# Reaching a target density in MoSi2 (I4/mmm) by varying the biaxial strain in the (001) plane

Which biaxial strain in the (001) plane gives MoSi2 (I4/mmm) a density of 6.12 g/cm³, within 0.02 g/cm³? We find out by calculation with optB88-vdW in VASP 6.6.1. Only the settings -2.4, -1.2, 0, +1.2 and +2.4 % are open to us.

The starting point is -2.4 %. There the value is 6.36 g/cm³.

At this point the value is too high. A known fact helps here: stretching a crystal usually lowers its density. It points the search toward 0 %. The value for 0 % is 6.12 g/cm³. The result is close enough to 6.12 g/cm³. The search is complete after two runs.